# Thickness of a film with (0001) faces required for a target mean nearest-neighbour distance in TaSiGe (P3_212)

Calculations with PET-MAD-S 1.6, carried out in UPET 0.3.1, were used to determine the thickness of a film with (0001) faces at which the mean nearest-neighbour distance of TaSiGe (P3_212) equals 2.5999 Å within 0.0002 Å. Calculations are available only at the following settings: 6.7, 8.9, 11.2 and 13.4 Å.

At 8.9 Å, the initial calculation yields 2.5952 Å.

The result lies below the target. To establish the direction, a second calculation is performed at 11.2 Å, which yields 2.5993 Å.

The direction was correct, but the target was not yet reached. At 13.4 Å, the result is 2.5999 Å.

This is within the tolerance, and the search ends here.